Among 11 crystals that contain scandium, the target is a mean nearest-neighbour distance of 2.7551 Å to within 0.0300 Å. Calculations use optB88-vdW in VASP 6.6.1 and treat one candidate at a time. Known values of mean atomic mass for all candidates:

| candidate | structure | mean atomic mass (u) |
|---|---|---|
| ScTlS2 | P6_3/mmc | 78.4 |
| ScInHgC2 | P-4m2 | 76.9 |
| ScAl | CsCl type | 36.0 |
| ScS | rock salt | 38.5 |
| ScGaAs2 | R-3m | 66.1 |
| YScAlN3 | P3m1 | 33.8 |
| ScCd | CsCl type | 78.7 |
| ScGaN2 | R-3m | 35.7 |
| ScGaP2 | R-3m | 44.2 |
| ScInN2 | R-3m | 46.9 |
| Li2ScRhO4 | P-3m1 | 28.2 |

Earlier results show a trend for crystals that contain scandium. Those whose mean atomic mass is higher mostly have a larger mean nearest-neighbour distance, and this guides the selection.

We start with ScCd: 3.0471 Å. To bring the value down, ScGaAs2 is chosen for its lower mean atomic mass of 66.1 u. It yields 2.7261 Å. This value matches the target of 2.7551 Å within the tolerance, so the search ends with this crystal.